## Computational search for a given elastic constant C11 in crystals with the bcc structure

From a set of 12 crystals with the bcc structure, a crystal with an elastic constant C11 of 205 GPa, within 20 GPa, is to be found by successive PET-OMAD-S calculations with UPET.

The following table lists the candidates together with their mean nearest-neighbour distance, taken from earlier calculations.

| candidate | mean nearest-neighbour distance (Å) |
|---|---|
| Ag | 2.79 |
| W | 2.73 |
| In | 3.23 |
| Li | 2.97 |
| Au | 2.80 |
| Bi | 3.39 |
| Nb | 2.84 |
| Mo | 2.71 |
| Ca | 3.73 |
| Na | 3.61 |
| Cr | 2.43 |
| V | 2.56 |

Among crystals with the bcc structure, a lower elastic constant C11 has mostly been found together with a larger mean nearest-neighbour distance in earlier work. The selection is guided accordingly. Ca is calculated first and gives 20 GPa. A smaller mean nearest-neighbour distance is sought next because the value is too low, and In, with a mean nearest-neighbour distance of 3.23 Å, gives 38 GPa. The value falls short of the target, so a candidate with a smaller mean nearest-neighbour distance is chosen. For Au (2.80 Å), 156 GPa is obtained. A straight line through the last two results places the target at a mean nearest-neighbour distance of about 2.62 Å. Of the remaining candidates, V (2.56 Å) lies closest and gives 214 GPa. This crystal is therefore the one sought, and the search was ended after four runs.